Finding a target minimum direct gap among crystals that contain tellurium

Target minimum direct gap: 0.72 eV, within 0.06 eV. Candidates: 9 crystals that contain tellurium. Calculated one by one, PBE, VASP 6.6.1. The table lists the formation energy for each candidate. These values come from earlier calculations.

| candidate | formation energy (eV/atom) |
|---|---|
| ZnCd3Te2Se2 (Cmm2) | −0.529 |
| NaYTeSe (R3m) | −1.517 |
| Cd4TeSe2S (Pmm2) | −0.570 |
| GeSnTe2 (R-3m) | −0.175 |
| Zn6TeS5 (Cm) | −0.707 |
| MgCdTe2 (Cm) | −0.663 |
| ZnCd3HgTe5 (R3m) | −0.387 |
| MoTeSO9 (Amm2) | −0.949 |
| Ba4TeSe3 (Pm-3m) | −1.990 |

We pick using a trend seen before in crystals that contain tellurium. Those with a higher formation energy mostly have a smaller minimum direct gap. The trend is not assumed beyond crystals that contain tellurium. Started with ZnCd3HgTe5. Got 0.19 eV. Too low a result points to a lower formation energy, and Zn6TeS5, at −0.707 eV/atom, is calculated next, yielding 0.75 eV. The crystal we looked for is found. The search ends.